Target: a mean nearest-neighbour distance of 2.574 Å within 0.030 Å, among 11 crystals of space group R3 that contain germanium. Each candidate is calculated in turn with PET-OMAD-S in UPET 0.3.1. Known mean atomic mass of each candidate:

| candidate | mean atomic mass (u) |
|---|---|
| Ge3Sn3N8 | 49.0 |
| Zn2Ge2N3Cl3 | 42.4 |
| MgCdGe2O6 | 37.8 |
| Cd2Ge2N3Cl3 | 51.8 |
| Mg4SiGe3Se12 | 64.5 |
| Ta3ZnMo3Ge | 121.1 |
| Hf3Ge3N8 | 61.8 |
| Ti3V3GaGe | 54.8 |
| Pd4Si3Ge | 72.8 |
| Zn2GeSnO6 | 41.8 |
| Zn2WGeO6 | 48.3 |

The search is guided by earlier results for crystals of space group R3 that contain germanium: where the mean atomic mass is higher, the mean nearest-neighbour distance is mostly larger as well.

1. Starting with MgCdGe2O6: mean nearest-neighbour distance 1.931 Å.
2. Since the result falls short, the next pick has a higher mean atomic mass: Pd4Si3Ge at 72.8 u, yielding 2.558 Å.

This crystal is the one looked for, and the search ends here.